### Which strain along [010] under uniaxial stress gives Ga3AlN4 (Amm2) the wanted density

The question for Ga3AlN4 (Amm2) is which strain along [010] under uniaxial stress gives a density of 5.311 g/cm³ within 0.004 g/cm³. Runs with MACE-MPA-0 in MACE settle it. Calculations can be done at -1, 0, +1 and +2 % only, which sets the resolution of the answer.

A first run at +1 % yields 5.284 g/cm³.

Setting -1 % is tried next and gives 5.340 g/cm³. The choice follows from the last result being too low, since stretching a crystal usually lowers its density.

The straight line through the last two results meets the target at roughly 0.0 %. Running at the nearest setting, 0 %, gives 5.311 g/cm³.

With this, the target is met and the search is complete.

Every run described above appears in the following table, in order of execution.

| strain (%) | density (g/cm³) |
|---|---|
| 1 | 5.284 |
| -1 | 5.340 |
| 0 | 5.311 |